Screening crystals of space group P-3m1 that contain oxygen by mean nearest-neighbour distance

Which of 11 crystals of space group P-3m1 that contain oxygen has a mean nearest-neighbour distance of 3.10 Å, within 0.02 Å? Candidates are calculated one by one with SevenNet-l3i5 in SevenNet.

Mean atomic mass, already available, per candidate:

```
candidate	mean atomic mass (u)
Sr3TiNb2O9	43
La2SO2	68
ZnCu2SiO4	36
MgNb2Pb3O9	65
Ce2ZrO6	52
Ba8S7O	84
Al2SnPbO6	48
CdCu2SnO4	53
Na3Ta2SbO9	46
Y2SeO2	58
Ba3HfSn2O9	65
```

The choice follows a trend seen before in crystals of space group P-3m1 that contain oxygen. A higher mean atomic mass there mostly means a larger mean nearest-neighbour distance.

1. Ce2ZrO6 is run first and gives 2.27 Å.
2. Result too low. Next candidate Ba8S7O, mean atomic mass 84 u, higher than before. Result 3.10 Å.

Match found after two runs: this is the crystal that was sought.